For Si5Sn (Imm2), which pressure gives a lattice parameter a of 3.9732 Å? Within 0.0010 Å is close enough. Calculations with optB86b-vdW in VASP will tell. We can only run the calculations at 0, 0.5, 1 and 1.5 GPa.

We start at 0 GPa. The result is 3.9811 Å.

The result so far is too high. Physics gives a guide here: pressure usually shortens the lattice parameters. Following it, we choose 0.5 GPa and obtain 3.9727 Å.

This meets the target of 3.9732 Å. We stop here.